Tuning the in-plane stress of ZrZn4Sb2As2 (P4/mmm) by biaxial strain in the (001) plane

The goal is an in-plane stress of −3.73 GPa for ZrZn4Sb2As2 (P4/mmm), within 0.30 GPa. The setting varied is the biaxial strain in the (001) plane. Calculations use PBE in the unnamed plane-wave code. Calculations are restricted to the settings -3, -1.5, +1.5 and +3 %.

The starting setting is −1.5 %. The calculated value there is −1.78 GPa. The value so far is too high. Since more stretching needs more tensile stress, the next setting is taken from the side this points to. That setting is −3 %. It gives −3.63 GPa. This value lies within the tolerance. The search is complete after two runs.